## Which of the crystals that contain iron reaches the wanted elastic constant C33?

This report follows a search among 12 crystals that contain iron. The target is an elastic constant C33 of 206.40 GPa within 5.00 GPa, and we calculate each candidate with MEAM in LAMMPS 22 Jul 2025.

Earlier calculations provide the volume per atom of each candidate, listed below.

```
candidate           volume per atom (Å³)
FeCoNi6 (R-3m)                      11.1
FeCo2Ni (P4/mmm)                    11.2
Fe2Co2Ni (R3m)                      11.3
FePd (P3m1)                         13.5
FePd (NiAs type)                    13.6
Fe2CoNi (P-6m2)                     11.4
MnFe2Ni3 (P4/mmm)                   11.6
MnFe2Co9 (P4/mmm)                   11.3
Fe5Ni (R-3m)                        13.6
FeCoNi (P3m1)                       11.3
Mn4FeCo3 (P4/mmm)                   11.5
Fe7Co4Ni3 (P4/mmm)                  11.6
```

Among crystals that contain iron, a larger volume per atom mostly goes with a lower elastic constant C33, according to earlier results. The search uses this to pick candidates.

1. For FePd (P3m1), the first candidate, we get 227.14 GPa.
2. To bring the value down, we take FePd (NiAs type), a crystal with a larger volume per atom of 13.6 Å³. The result is 206.36 GPa.

The result identifies this crystal as the one sought, which completes the search.